## A worked search: density across crystals that contain antimony

Which crystal should we pick? The candidates are 14 crystals that contain antimony. The goal is a density of 5.6 g/cm³, within 0.2 g/cm³. We compute the density of each candidate separately, with PBEsol in GPAW.

Each candidate's mean atomic mass is known in advance. The table gives it:

\begin{tabular}{lrr}
\hline
candidate & structure & mean atomic mass (u) \\
\hline
Na3Sb & Pmm2 & 47.68 \\
GaB2Sb2As & Imm2 & 68.30 \\
Ge2BiSbTe5 & P1 & 123.78 \\
Fe2BiSbO6 & R3 & 53.84 \\
Mg2Sb & antifluorite & 56.79 \\
TiCrCoNiSb2 & R3m & 76.83 \\
KMgSb & P4/nmm & 61.72 \\
In3Ag5Sb4 & Pmm2 & 114.24 \\
AgAu4Sb & P-6m2 & 169.59 \\
AlBSb2 & P-4m2 & 70.33 \\
Al2In4Sb3As3 & Pmm2 & 91.94 \\
Al8SbAs6P & Pmm2 & 51.13 \\
Ga4SbAs3 & P6\_3mc & 78.18 \\
NaSnSb & P4/nmm & 87.82 \\
\hline
\end{tabular}

Among crystals that contain antimony, a higher mean atomic mass mostly goes with a higher density. This guides our choice. We begin with KMgSb. Its calculated density is 3.3 g/cm³. With the result below the target, the search moved to NaSnSb, whose mean atomic mass is higher at 87.82 u, and obtained 4.5 g/cm³. Fit a straight line to the last two points. The target falls at a mean atomic mass of roughly 111.74 u. We pick In3Ag5Sb4 (114.24 u), the nearest one left. We get 8.4 g/cm³. A linear estimate gives a mean atomic mass of about 95.27 u. We choose Al2In4Sb3As3, whose mean atomic mass of 91.94 u is the closest remaining. The calculation gives 5.2 g/cm³. So far, nothing fits. Our rule, applied to the results, narrows the mean atomic mass to the range from 91.94 u to 114.24 u. We have no untried crystal in that range. The best we found was Al2In4Sb3As3, at 5.2 g/cm³.